# Finding the thickness of a film with (010) faces at which InCdAgSe3 (Cm) has a given electron affinity

Exercise: at which thickness of a film with (010) faces does the electron affinity of InCdAgSe3 (Cm) reach 4.843 eV, within 0.030 eV? We answer this with calculations using vdW-DF3-opt2 in Quantum ESPRESSO. The structures used here come from an earlier relaxation with HSE06. The runs can be done at 4.3, 6.4, 8.5 and 10.7 Å. No other settings are possible.

The first run is at 6.4 Å. It gives 4.627 eV. We are too low, but one run cannot show the way. The next run is at 4.3 Å. It gives 4.263 eV.

The direction was wrong. A run on the other side, at 8.5 Å, gives 4.702 eV. We moved in the right direction but fell short. We go on to 10.7 Å. The result is 4.825 eV. The result lies within the tolerance. We are done after four runs.